### Finding the right share of Ge replaced by Si for the density of Zr3Ge3N8 (C2)

The goal is to find the share of Ge replaced by Si at which the density of Zr3Ge3N8 (C2) comes to 4.587 g/cm³, give or take 0.040 g/cm³. The tool for this is PBE, run in VASP. The calculations could be run only at 0, 33.3, 66.7 and 100 %.

The search begins at 66.7 %, which gives 4.916 g/cm³.

So far the value is too high. To learn which way to move, we also run at 100 %. That gives 4.609 g/cm³. This meets the target closely enough, and the search ends.